We calculate the electron affinity of 9 single layers one by one with PBE in VASP 6.6.1 until one reaches 4.9 eV within 0.1 eV.

Previous calculations already determine the band gap for every candidate, which the table summarises.

```
candidate  band gap (eV)
TlTeCl             1.128
Al2GaSe2S          2.119
GeAs               1.399
Hf3TeSe4S          0.478
Y2Se3              2.090
ZnCdBr4            3.268
TaReS4             1.186
GaTeCl             2.296
Si3AsP2            1.729
```

Earlier results for single layers show that those with a larger band gap mostly have a smaller electron affinity. This guides the choice of candidates.

1. The first candidate is TaReS4, and its electron affinity comes out as 4.4 eV.
2. Since the result is too low, the next candidate has a smaller band gap. We choose Hf3TeSe4S (0.478 eV) and obtain 4.9 eV.

This crystal is the one the search looks for, so it ends here.